We ask at which strain along [11-20] under uniaxial stress the volume per atom of Ge2SnTeSe2 (P3m1) reaches 26.64 Å³, within 0.01 Å³, and answer this with calculations using PBE in GPAW 26.7.0. Runs are available at -0.75, 0, +0.75 and +1.5 % and at no other settings.

A first run at -0.75 % returns 26.52 Å³.

The value so far is too low. Since stretching a crystal usually gives it more volume, the search moves to +0.75 %, which gives 26.64 Å³. This value, 26.64 Å³ at +0.75 %, meets the target, and the search stops.